At which strain along [100] under uniaxial stress does the volume per atom of ZrSi2O6 (C222) reach 17.063 Å³, within 0.010 Å³? This is determined by calculations with PET-OMAD-S in UPET. No settings other than -2, -1, 0, +1 and +2 % can be run.

Starting at 0 %, a value of 17.118 Å³ is found. Because stretching a crystal usually gives it more volume, and the value obtained so far is too high, the search was moved to -1 %. This run gave 17.069 Å³. This meets the target of 17.063 Å³ within the tolerance. No further runs were made.